## Which strain along [11-20] under uniaxial stress puts the density of MgSn2Pb3Se6 (P3m1) where I want it

Question for this entry: at which strain along [11-20] under uniaxial stress does the density of MgSn2Pb3Se6 (P3m1) come to 7.141 g/cm³ (within 0.005 g/cm³)? I answer it with PBEsol runs in VASP. I can only run the calculations at -2, -1, 0, +1 and +2 %.

Run 1 at 0 %: 7.114 g/cm³. Result is too low. From physics, stretching a crystal usually lowers its density. Next I ran -2 %, and it gave 7.166 g/cm³. The linear estimate from the last two runs is about -1.0 %. I used -1 %, the closest setting, and got 7.139 g/cm³. Good enough: the result is within tolerance, and I made three runs in total.

The table below collects the runs from this entry in the order I ran them.

| strain (%) | density (g/cm³) |
|---|---|
| 0 | 7.114 |
| -2 | 7.166 |
| -1 | 7.139 |